## Finding the biaxial strain in the (0001) plane that gives Au3Pt2 (R-3m) its target minimum optical phonon frequency

We want the biaxial strain in the (0001) plane at which the minimum optical phonon frequency of Au3Pt2 (R-3m) comes to 30.19 cm⁻¹, give or take 0.60 cm⁻¹. Calculations with r2SCAN in the unnamed code should tell us. For this study, runs are limited to -2, -1, 0, +1 and +2 %, with nothing in between.

First up is +1 %, giving 32.90 cm⁻¹. Too high so far. One run is not enough to know which way to go, so a second one at +2 % follows, giving 35.91 cm⁻¹. From the last two runs, a linear estimate lands at about +0.1 %. The closest setting we can use is 0 %. Result: 29.79 cm⁻¹. The search ends here, since this is within the tolerance. Total: three runs.